Adjusting the biaxial strain in the (0001) plane to set the density of YTe (WC type)

We sought the biaxial strain in the (0001) plane at which YTe (WC type) had a density of 6.07 g/cm³, within 0.01 g/cm³, and answered the question with PBE in CP2K. Calculations could be performed at 0, +0.75, +1.5 and +2.25 %, and at these settings alone.

A first run was made at +2.25 %. It gave 5.88 g/cm³. So far the result had been too low. It is known that stretching a crystal usually lowers its density. The search therefore moved to +1.5 %, and this gave 5.94 g/cm³. A straight line through the two most recent runs met the target at roughly −0.12 %. Since 0 % was the nearest available setting, it was taken next. It gave 6.07 g/cm³. This lay within the tolerance of the target, and the search ended there after three runs.